Using SevenNet-0+D3(BJ) in SevenNet, we searched for the share of Ca replaced by Sr at which the volume per atom of CaGaGeH (P3m1) came to 17.578 Å³, within 0.080 Å³. Calculations could be done only for the settings 0, 33.3, 66.7 and 100 %, and no values between or beyond these were available.

At 100 %, the first calculation gave 18.655 Å³.
With the first result too high at the outermost setting, only one direction was left to search. I then ran 66.7 %, and it gave 18.063 Å³.
A straight line through the last two runs reached the target at about 39 %. The nearest available setting was 33.3 %, which gave 17.524 Å³.
As this was close enough to 17.578 Å³, the search was finished.